The task is to find the biaxial strain in the (0001) plane at which Hf3Se5S (R3) has a density of 7.167 g/cm³, to within 0.010 g/cm³. The calculations use rev-vdW-DF2 in VASP. The calculations can be set up for the following settings and no others: -1, -0.5, 0, +0.5 and +1 %.

Starting at 0 % gives 7.276 g/cm³. It is known that stretching a crystal usually lowers its density. The value so far is too high, so the next run uses +0.5 %, with a result of 7.220 g/cm³. Fitting a straight line to the last two results puts the target near +0.97 %. The run at +1 %, the nearest setting, gives 7.164 g/cm³. The deviation from the target of 7.167 g/cm³ is within the tolerance, so no further runs are needed.